# On the choice of strain along [010] under uniaxial stress that gives TaNbO5 (P2_1/m) a desired mean nearest-neighbour distance

Calculations with PBE in Quantum ESPRESSO are used to determine the strain along [010] under uniaxial stress at which TaNbO5 (P2_1/m) attains a mean nearest-neighbour distance of 1.9479 Å, to within 0.0010 Å. It should be kept in mind that the available settings are restricted to -2.4, -1.2, 0, +1.2 and +2.4 %, and no calculation can be performed between or beyond them.

At 0 %, the starting point, the result is 1.9357 Å. It is known that stretching a crystal usually moves its atoms apart. With the current value too low, this fixes the side on which the search must continue, and the run with +1.2 % returned 1.9452 Å. The change was in the right direction but fell short, and a run at +2.4 %, further along, gives 1.9509 Å. No available setting gives a result within the tolerance. The target 1.9479 Å falls between the results for the neighbouring settings +1.2 % and +2.4 %, yet both remain too far from it. Of these, +1.2 % comes closest, at 1.9452 Å. Interpolating linearly between them, the target would be reached near +1.8 %.